Here the task is to find which biaxial strain in the (010) plane gives LiInSe2 (Pna2_1) a maximum zone-centre phonon frequency without LO shift of 366.8 cm⁻¹, within 0.9 cm⁻¹, and PBEsol calculations in VASP do the work. We're limited here, because the only settings available for a run are -3, -2, -1 and 0 %.

Our opening run at 0 % yields 351.9 cm⁻¹. An extreme setting was tried first, and its value is too low. The search therefore moves to the remaining side, starting with −2 %, which yields 364.8 cm⁻¹. That moved the right way but not far enough, so we go further, to −3 %, and get 369.2 cm⁻¹. So −3 % and −2 % sit next to each other in the list of settings, and the target, 366.8 cm⁻¹, falls between their results, yet neither is close enough. The best we can do is −2 %, which gives 364.8 cm⁻¹. Drawing a straight line between the two results, the target would be reached at about −2.5 %.